Finding the right biaxial strain in the (0001) plane for a chosen volume per atom in HfSiC2 (R3m)

At which biaxial strain in the (0001) plane does the volume per atom of HfSiC2 (R3m) reach 12.957 Å³, within 0.040 Å³? Calculations with rev-vdW-DF2 in CP2K can answer this. Runs were possible at a fixed set of settings only. These were -2, -1, 0, +1 and +2 %.

The first run is at -2 %. It gives 12.770 Å³. The current value is too low. Here the physics helps, since stretching a crystal usually gives it more volume. The next setting is therefore -1 %. It gives 12.966 Å³. The value is within the tolerance. No further runs are needed. The runs suggest, by interpolation, that 12.957 Å³ itself is reached at about -1.05 %.